Among 8 crystals of space group I-4, we look for one whose band gap equals 2.86 eV to within 0.20 eV. The band gap is calculated with B3LYP in the unnamed code, one candidate after another. The crystal structures used here had been relaxed beforehand with PBEsol.

The table below lists the mean atomic mass of every candidate, which is known in advance.

| candidate | mean atomic mass (u) |
|---|---|
| NbSbS4 | 57 |
| NbAsS4 | 49 |
| BaSrZrTiO6 | 46 |
| NbInS4 | 56 |
| ScNbS4 | 44 |
| ZrHfSiGeO8 | 42 |
| Zr2SiGeO8 | 34 |
| Hf2SiGeO8 | 49 |

Since earlier results for crystals of space group I-4 mostly pair a higher mean atomic mass with a smaller band gap, we can use the mean atomic mass to steer the search among these candidates.

We start with NbAsS4, whose band gap comes out as 0.96 eV. To raise the result, a candidate with a lower mean atomic mass is selected: ScNbS4 (44 u), giving 2.99 eV. The result lies close enough to the target of 2.86 eV, and this crystal is therefore the one sought.